**In search of the right biaxial strain in the (001) plane: the volume per atom of SrRu2PbO6 (I-42m)**

The aim here is to find the biaxial strain in the (001) plane at which SrRu2PbO6 (I-42m) attains a volume per atom of 12.661 Å³, to within 0.007 Å³. The answer comes from calculations with MACE-MPA-0, run in MACE 0.3.16. Calculations are available only at the following settings: -0.5, 0, +0.5 and +1 %.

An initial run is made at 0 %, and it gives 12.703 Å³. It is well established that stretching a crystal usually gives it more volume. As the current result was too high, the setting -0.5 % was the sensible next choice, and it returned 12.658 Å³. The value is acceptably close to 12.661 Å³, and no further runs are required. Interpolation suggests that the precise value of 12.661 Å³ lies at around -0.467 %.